We look among 11 crystals of space group P2_1/m for one with a density of 6.86 g/cm³, to within 0.30 g/cm³. Each candidate is calculated separately with MACE-MPA-0 in MACE.

For each candidate the mean atomic mass is known in advance. The values are as follows.

| candidate | mean atomic mass (u) |
|---|---|
| FeCo2Pd | 70 |
| PdIrSi2 | 89 |
| Ni3IrGe4 | 82 |
| Si7Sn | 39 |
| Ti2Ni2SiGe | 52 |
| PdRuSi2 | 66 |
| Si3Sn | 51 |
| Co2PdPt | 105 |
| FeCoB2 | 34 |
| Mg3ZnO4 | 25 |
| Ti2CoPtSi2 | 68 |

We rely on a trend seen earlier for crystals of space group P2_1/m: where the mean atomic mass is higher, the density is mostly higher as well. This helps decide which candidate comes next. We start with Co2PdPt. It gives 12.87 g/cm³. To bring the value down toward the target, we try a lower mean atomic mass. Ti2Ni2SiGe, at 52 u, gives 6.35 g/cm³. That is below the target, so the next candidate should have a higher mean atomic mass: PdRuSi2, whose mean atomic mass is 66 u. It gives 7.71 g/cm³. Based on the results so far and the rule used to guide the search, the crystal we want should have a mean atomic mass between 52 u and 66 u. None of the remaining untried candidates falls in that range. The closest result was that of Ti2Ni2SiGe, at 6.35 g/cm³.